The aim is to find, among 11 crystals that contain carbon, one with a density of 6.889 g/cm³ within 0.200 g/cm³. Candidates are calculated one by one using PET-MAD-S 1.6 in UPET 0.3.1.

The candidates, with their known values of mean atomic mass, are as follows.

```json
[
  {"candidate": "Y2C", "structure": "R-3m", "mean atomic mass (u)": 63.27},
  {"candidate": "NbVRuC", "structure": "P-6m2", "mean atomic mass (u)": 64.23},
  {"candidate": "Si2Ge3Pb2C", "structure": "Cmm2", "mean atomic mass (u)": 87.56},
  {"candidate": "Si5GePbC5", "structure": "Cm", "mean atomic mass (u)": 40.03},
  {"candidate": "TiTaCN", "structure": "R3m", "mean atomic mass (u)": 63.71},
  {"candidate": "Zr5C2N3", "structure": "C2/m", "mean atomic mass (u)": 52.22},
  {"candidate": "VGaC2", "structure": "P3m1", "mean atomic mass (u)": 36.17},
  {"candidate": "MoSiC2", "structure": "P6_3mc", "mean atomic mass (u)": 37.01},
  {"candidate": "Ta4VCN4", "structure": "Cm", "mean atomic mass (u)": 84.28},
  {"candidate": "HfSi4C5", "structure": "R3m", "mean atomic mass (u)": 35.09},
  {"candidate": "TaNb6C7", "structure": "P-6m2", "mean atomic mass (u)": 58.75}
]
```

The search draws on a trend seen in earlier results for crystals that contain carbon, where a higher mean atomic mass mostly comes with a higher density. The search starts with Ta4VCN4. Its density comes out at 13.294 g/cm³. As the value exceeds the target, a crystal with a lower mean atomic mass is chosen next. This is Si5GePbC5, at 40.03 u, and the result is 5.093 g/cm³. Linear estimate for the mean atomic mass at the target: about 49.72 u. Nearest remaining candidate: Zr5C2N3, at 52.22 u, giving 6.928 g/cm³. As this falls within the tolerance, the search ends with this crystal after three runs.